Searching films that contain thallium for a given surface energy

Question: which of 12 films that contain thallium has a surface energy of 0.450 J/m², within 0.020 J/m²? Surface energy was calculated one candidate at a time with SevenNet-l3i5 in SevenNet.

Each candidate already has a calculated mean nearest-neighbour distance from earlier work. These are the values:

| candidate | crystal structure | film | mean nearest-neighbour distance (Å) |
|---|---|---|---|
| TlBi(110) | zinc blende | 7.4 Å | 3.00 |
| InTlP2(11-20) | R3m | 8.5 Å | 2.58 |
| TlMo3Te3(0001) | P6_3/m | 4.6 Å | 2.79 |
| GaTlAsP(11-20) | R3m | 8.3 Å | 2.45 |
| TlBiSeS(100) | C2/m | 22.6 Å | 2.95 |
| TlSbTe2(11-20) | R-3m | 4.5 Å | 2.95 |
| ThTl3(111) | Cu3Au type | 8.2 Å | 3.33 |
| VTl2CS(11-20) | P-6m2 | 3.5 Å | 2.32 |
| Al2Tl2CoAu(11-20) | R-3m | 6.3 Å | 2.53 |
| TlBr(001) | rock salt | 10.2 Å | 3.29 |
| TlS(100) | I4/mcm | 11.5 Å | 2.78 |
| CsTlI2(10-10) | P-3m1 | 4.5 Å | 3.56 |

Previous results for films that contain thallium say that a larger mean nearest-neighbour distance mostly means a lower surface energy, at least within this group. The search relies on that.

First candidate: TlBr(001), with a surface energy of 0.066 J/m². The result is too low. TlS(100), whose mean nearest-neighbour distance is 2.78 Å and so smaller, gives 0.117 J/m². Below target, so the next candidate has a smaller mean nearest-neighbour distance: VTl2CS(11-20) at 2.32 Å. It gives 0.652 J/m². From a straight-line estimate the target should lie at a mean nearest-neighbour distance of about 2.49 Å. Next is Al2Tl2CoAu(11-20) (2.53 Å), giving 0.770 J/m². Contrary to the rule of thumb, Al2Tl2CoAu(11-20) lands further from the target, so more than mean nearest-neighbour distance matters. Since the value is too high, a larger mean nearest-neighbour distance is needed. InTlP2(11-20), with 2.58 Å, gives 0.432 J/m². That is close enough to 0.450 J/m² to be within the tolerance, so this crystal is the one sought.